At what biaxial strain in the (001) plane does the density of Pb2SeS (P4/nmm) come to 7.642 g/cm³, give or take 0.020 g/cm³? This search answers the question with PET-MAD-S 1.6 calculations run in UPET. Runs are available at -1.5, -0.75, 0, +0.75 and +1.5 % and at no other settings.

The first run, at 0 %, gives 7.746 g/cm³. The value obtained so far is too high. Since stretching a crystal usually lowers its density, the next run uses +0.75 %, which gives 7.647 g/cm³. This is within the tolerance, so the search is complete.